Goal: a lattice parameter c of 4.463 Å for ZrWN2 (P4/mmm), within 0.002 Å, by tuning the pressure. Calculations: PBE in VASP. Runs are possible at 0, 1.5, 3 and 4.5 GPa and at no other setting.

Run 1 at 3 GPa: 4.451 Å. The current value is too low, and pressure usually shortens the lattice parameters. That points me to 0 GPa, which came out at 4.466 Å.

The target lies between the results at 0 GPa and 3 GPa, so I tried 1.5 GPa, which lies between them. It gives 4.458 Å. End of search, no setting found. The results for the neighbouring settings 0 GPa and 1.5 GPa bracket 4.463 Å, yet both miss the tolerance. Best is 0 GPa, giving 4.466 Å. By linear interpolation the target would sit near 0.6 GPa.